**Which of the crystals of four elements came closest to the wanted Young's modulus**

In this example we had 11 crystals of four elements and wanted to find one with a Young's modulus of 86.34 GPa, within 1.00 GPa. We calculated the Young's modulus with Stillinger-Weber in LAMMPS, one candidate at a time. The volume per atom of each candidate was already known from earlier calculations. We listed these values in the table below.

```json
[
  {"candidate": "Cd2Hg3Te3Se2 (Cm)", "volume per atom (Å³)": 31.3},
  {"candidate": "ZnCd2HgS4 (Cm)", "volume per atom (Å³)": 23.6},
  {"candidate": "ZnHgTeSe (Pmm2)", "volume per atom (Å³)": 28.0},
  {"candidate": "Zn3Cd5Se7S (R3m)", "volume per atom (Å³)": 25.4},
  {"candidate": "Zn3Hg2Se4S (R3m)", "volume per atom (Å³)": 24.3},
  {"candidate": "Cd2HgTe2Se (Imm2)", "volume per atom (Å³)": 31.8},
  {"candidate": "Zn2Cd2SeS3 (Pmm2)", "volume per atom (Å³)": 22.9},
  {"candidate": "Zn4CdSe3S2 (R3m)", "volume per atom (Å³)": 22.6},
  {"candidate": "ZnCd2Hg3Te6 (Cm)", "volume per atom (Å³)": 32.8},
  {"candidate": "Cd4Hg2TeSe5 (P3m1)", "volume per atom (Å³)": 28.7},
  {"candidate": "Zn3HgTe3Se (R3m)", "volume per atom (Å³)": 28.1}
]
```

Among crystals of four elements, a larger volume per atom had mostly gone together with a lower Young's modulus in earlier results. This pattern helped us decide which candidate to try.

1. The search started with ZnCd2Hg3Te6. The calculation gave 45.61 GPa.
2. This was too low, so next we chose a crystal with a smaller volume per atom: ZnCd2HgS4, whose volume per atom is 23.6 Å³. It gave 83.63 GPa.
3. Using a linear estimate from the last two results, we expected the target at a volume per atom of about 22.9 Å³. Among the remaining candidates, Zn2Cd2SeS3 was nearest, at 22.9 Å³. It gave 85.89 GPa.

Since this matched the target of 86.34 GPa closely enough, we had found the crystal we wanted.